Using r2SCAN in VASP 6.6.1, we search for the pressure at which the volume per atom of GeSnPb2 (P3m1) equals 34.1 Å³ to within 0.1 Å³. The calculations, however, can be carried out only at 0, 1, 2 and 3 GPa, so any answer has to come from among these settings.

At 0 GPa, the first calculation gives a value of 35.1 Å³. So far the result is too high. Physics tells us that pressure lowers the volume per atom, and following that hint we move to 2 GPa, where the value comes out at 33.4 Å³. Fitting a straight line to the last two points, we expect the target at about 1.2 GPa, so the next run is at 1 GPa, the nearest available setting. It yields 34.2 Å³. This meets the target of 34.1 Å³ within the tolerance, which brings the search to an end.